## Dependence of the film height of BiSbTe3 (single layer) on strain along the line at right angles to a shortest lattice vector under uniaxial stress

This section determines the strain along the line at right angles to a shortest lattice vector under uniaxial stress at which the film height of BiSbTe3 (single layer) reaches 7.435 Å, within 0.005 Å, using PBEsol calculations in GPAW. Runs can be carried out at -1.5, -0.75, 0, +0.75 and +1.5 %, and at no other setting.

A first calculation at 0 % yields 7.460 Å. This value is too high, and a single run does not show which direction to take, so a second run is made at -0.75 %. It gives 7.483 Å. Following a straight line through the two latest results leads to about +0.82 %. The nearest setting, +0.75 %, produces 7.436 Å. This is within the tolerance, and the search ends after three runs.